For HfNbSi2Ge2 (C2), a density of 8.057 g/cm³ is wanted, within 0.005 g/cm³. The strain along [010] under uniaxial stress that gives it is found from PET-OMat-S calculations in UPET. Available settings: -1, -0.5, 0, +0.5 and +1 %. No other settings can be run.

The starting point is +0.5 %. There, 8.003 g/cm³ is found. 0 % is chosen next. The reason is that the current value is too low and stretching a crystal usually lowers its density. The run at 0 % gives 8.029 g/cm³. The target is placed at about −0.54 % by a straight line through the last two runs. The run at −0.5 %, the nearest setting, gives 8.056 g/cm³. The target of 8.057 g/cm³ is therefore reached within the tolerance. The search stops here.